This search finds the strain along [100] under uniaxial stress for which the volume per atom of RbKCl2 (P4/mmm) equals 35.54 Å³ within 0.01 Å³. Calculations: PW91, SIESTA 5.4.2. The search is limited to 0, +0.5, +1 and +1.5 %. Runs at other settings are not possible.

We start at 0 %. The result is 35.35 Å³. The value so far is too low. Since stretching a crystal usually gives it more volume, the next setting is +0.5 %. It gives 35.42 Å³.

A linear estimate from the last two runs points to about +1.36 %. We run the nearest setting, +1.5 %, and get 35.55 Å³. This is within the tolerance, so the search ends.